Among 15 crystals of space group C2, we looked for a formation energy of −1.972 eV/atom to within 0.090 eV/atom, calculating one candidate at a time with PBE in VASP. We used the known mean atomic mass of the candidates, listed here.

| candidate | mean atomic mass (u) |
|---|---|
| Au4BrN3Cl2 | 98 |
| GaIn10Pb | 119 |
| Li4Cd2SiGeO8 | 30 |
| TaNbBi2 | 173 |
| Hf2Nb4B3C2 | 71 |
| Ge2SnO6 | 40 |
| Al5Sb2AsP2 | 52 |
| In4Ag3AuI4N4 | 96 |
| SiSn2PbO8 | 50 |
| SiGe3O8 | 31 |
| MgMn2Cu13Sn11 | 84 |
| Fe3RuN | 57 |
| Al8CoCu3 | 39 |
| AlInHgSe2O2 | 76 |
| HfSnTe2Se2 | 118 |

The choice followed earlier results for crystals of space group C2, in which a higher mean atomic mass was mostly accompanied by a higher formation energy.

The search began with TaNbBi2. Its formation energy was 0.438 eV/atom. This was too high, so a crystal with a lower mean atomic mass came next: Fe3RuN, whose mean atomic mass is 57 u. It gave 0.205 eV/atom. Since the result was too high, we chose Li4Cd2SiGeO8, with a lower mean atomic mass (30 u). Its result was −1.968 eV/atom. That matched the target of −1.972 eV/atom, and no further crystals were checked.